A worked example: setting the minimum direct gap of Ga3AlN4 (Pm) through the shear strain between [010] and [001]

Our question concerns Ga3AlN4 (Pm): for which shear strain between [010] and [001] is its minimum direct gap equal to 3.60 eV, within a tolerance of 0.01 eV? We answer it by calculation, using GPAW 26.7.0 with HSE06@PBE. The geometry of each crystal was fixed in advance by a relaxation with PBEsol. Only the settings 0, +1.5, +3 and +4.5 % are available for the calculations.

A first calculation is made at 0 %. The result is 3.74 eV. Since the first run sat at the edge of the available settings and its value was too high, the remaining settings all lie on one side. Of these, +1.5 % is tried next and gives 3.71 eV. The change went the right way but fell short. A further step, to +3 %, yields 3.66 eV. Assuming a straight line through the two most recent points, we expect the target at about +4.8 %. The run at +4.5 %, the nearest available setting, gives 3.60 eV. Since this value is close enough to the target of 3.60 eV, the search is complete. It took four runs.

To close this part, the runs are shown once more in a single table, in the order in which they were done.

```
strain (%)  minimum direct gap (eV)
0                              3.74
1.5                            3.71
3                              3.66
4.5                            3.60
```